### Finding the share of Cl replaced by Br that gives ZrCl4 (P2/c) the lattice parameter a we want

Which share of Cl replaced by Br gives ZrCl4 (P2/c) a lattice parameter a of 6.665 Å, to within 0.020 Å? We find out by calculating with PET-MAD-S 1.6+D3(BJ) in UPET. Here the calculations cover 0, 37.5, 62.5, 87.5 and 100 % and no other settings.

Our first try is at 0 %, and it comes out at 6.316 Å. Starting at an end of the range, we get a value that is too low. That leaves one direction to search in. 62.5 % comes next and gives 6.509 Å. The last step helps but doesn't reach the target, so we continue to 87.5 %. That gives 6.618 Å. The linear estimate from the last two runs puts the target at about 98 %. So we go to 100 %, the nearest setting we have, which gives 6.675 Å. This one lands close enough to 6.665 Å, inside the tolerance, and the search ends.